Searching among crystals that contain lead for a target formation energy

The question is which of 12 crystals that contain lead reaches a formation energy of -2.84 eV/atom, to within 0.10 eV/atom. Each candidate is calculated in turn using PBEsol in VASP. The candidates and their known mean atomic masses are listed in the table.

| candidate | mean atomic mass (u) |
|---|---|
| Zn2GePb2O8 (C2/m) | 57.4 |
| HfPbBi2O6 (Pmm2) | 90.0 |
| MgZnPb3Te5 (Cm) | 134.9 |
| ZnSnPbS3 (I4mm) | 81.2 |
| NbGe2Pb2C (P3m1) | 110.8 |
| MgPbTeSe (R3m) | 109.5 |
| Sc2ZrPbO6 (I-42m) | 48.4 |
| CdPb4Se5 (I-4m2) | 133.6 |
| Li6CoPb2 (P-62m) | 57.2 |
| Hf2SiPbO8 (Pm) | 60.0 |
| Ba2PbSb2 (Cmc2_1) | 145.1 |
| Ga3Pb5 (Pmmm) | 155.6 |

The choice was guided by earlier results for crystals that contain lead, among which those with a higher mean atomic mass mostly also have a higher formation energy. For the first candidate, Ba2PbSb2, the result is -0.77 eV/atom. The result is above the target, so we choose a crystal with a lower mean atomic mass, namely Hf2SiPbO8 (60.0 u). It gives -2.64 eV/atom. A straight line through the last two results puts the target at a mean atomic mass of about 50.9 u. Of the remaining candidates, Sc2ZrPbO6 comes nearest (48.4 u), and it gives -2.89 eV/atom. The result matches the target of -2.84 eV/atom within the tolerance, so this crystal is the one sought.